The target is a lattice parameter c of 7.34 Å for CaZn2 (Imma), within 0.01 Å. The corresponding pressure is located by a sequence of PBEsol calculations in VASP. The available runs are restricted to 0, 1, 2 and 3 GPa, and no intermediate settings can be computed.

At 0 GPa, the first calculation yields 7.39 Å. The current value is too high. It is known that pressure usually shortens the lattice parameters. The search therefore moves to 2 GPa, which yields 7.30 Å. The straight line through the two most recent results meets the target at roughly 1.1 GPa. At 1 GPa, the nearest setting that can be used, the calculation gives 7.34 Å. The result is within the tolerance, so the search is complete after three runs.

The following table collects all runs described above, in chronological order.

```
pressure (GPa)  c (Å)
0                7.39
2                7.30
1                7.34
```